We search 10 crystals of space group Amm2 for one with a Debye temperature of 425 K, allowing 10 K either way. Each candidate is calculated on its own, with PET-OMat-S in UPET.

We already have the mean atomic mass for all candidates, as listed here:

| candidate | mean atomic mass (u) |
|---|---|
| Cd3CoSe3S | 83.1 |
| ScNbSi2 | 48.5 |
| Zr2TeSe | 97.3 |
| VWB2 | 64.1 |
| Pd5IrSi2Ge | 94.8 |
| GdYGe2 | 97.9 |
| ScNbGe2 | 70.8 |
| NbWMoC3 | 68.1 |
| Al3Fe2Ni3 | 46.1 |
| Zr2HfAl3Ni3 | 68.7 |

To choose well, we use what earlier results show for crystals of space group Amm2, namely that a higher mean atomic mass mostly comes with a lower Debye temperature.

Our first candidate, Cd3CoSe3S, gives 205 K.

Since the result is too low, the next candidate should have a lower mean atomic mass. We take VWB2 (64.1 u) and get 674 K.

With a straight line through the last two results, the target should be at a mean atomic mass of about 74.2 u. Nearest to that among the rest is ScNbGe2, at 70.8 u, which gives 300 K.

The linear estimate from the last two results is a mean atomic mass of about 68.6 u. Among those left, Zr2HfAl3Ni3 is nearest at 68.7 u, and its result is 378 K.

The value is below the target. We move to a lower mean atomic mass and pick NbWMoC3, with 68.1 u, which gives 659 K.

This search ends without finding the crystal we wanted. According to the results so far and the rule we used to choose candidates, its mean atomic mass should lie between 68.1 u and 68.7 u. None of the untried candidates has a mean atomic mass in that range. Over all five runs, the closest result was the one for Zr2HfAl3Ni3, at 378 K.